Finding the pressure that sets the band gap of KScTi2O6 (I-42m)

At what pressure does the band gap of KScTi2O6 (I-42m) reach 2.16 eV, to within 0.01 eV? We answer this with calculations using PBEsol in GPAW. Only the settings 0, 3, 6 and 12 GPa can be computed. Intermediate values are not available.

The first run, at 0 GPa, gives 2.06 eV. With the first run made at a limit of the range and its value too low, settings on only one side are left for consideration. 3 GPa is selected next. The result is 2.11 eV.

A straight line through the last two runs reaches the target at about 6.0 GPa. The nearest available setting is 6 GPa, which gives 2.15 eV. The value is now close enough to 2.16 eV, and no further runs are needed.